We look for the pressure at which the band gap of Cs2LiYCl6 (Fm-3m) reaches 4.882 eV within 0.006 eV, and answer this with PBE calculations in Quantum ESPRESSO 7.5. The available settings are 0, 1.5, 3 and 6 GPa, and no others.

At 0 GPa, the first run yields 4.950 eV.
A first result above the target at the outermost setting leaves only one direction open. The search therefore turns to 1.5 GPa and finds 4.917 eV.
A straight line through the last two runs reaches the target at about 3.1 GPa. The nearest available setting is 3 GPa, and it gives 4.886 eV.
The result meets the target within the tolerance, and the search stops after three runs.